The task is to find, among 12 crystals that contain gallium, one whose effective electron mass is 0.208 mₑ within 0.010 mₑ. Calculations use PBE in the unnamed plane-wave code, one crystal at a time. Earlier calculations give the following band gap for the candidates.

```
candidate           band gap (eV)
YSc2Al2GaN6 (C2)              1.2
Al3Ga2BN6 (P3m1)              2.8
ScGaO3 (R32)                  3.7
AlGa2In2P5 (I-4m2)            1.1
GaInHgTe4 (I-4)               0.6
Sc6Al3GaN10 (Amm2)            0.4
Sr6AlGaN6 (P-6)               0.5
ScGaO3 (R-3c)                 3.1
AlGaO3 (R32)                  3.8
ScGa2N3 (Cm)                  2.0
ZnAlGaSe4 (I-4)               1.8
Al2GaIn3P6 (P1)               1.3
```

Guide for crystals that contain gallium, from earlier results: a larger band gap mostly comes with a larger effective electron mass. Calculated first, ZnAlGaSe4 has an effective electron mass of 0.165 mₑ. The result falls short, so the search moves to a larger band gap: ScGa2N3 (2.0 eV) yields 0.211 mₑ. That matches the target of 0.208 mₑ, so this is the crystal sought. The search ends after two runs.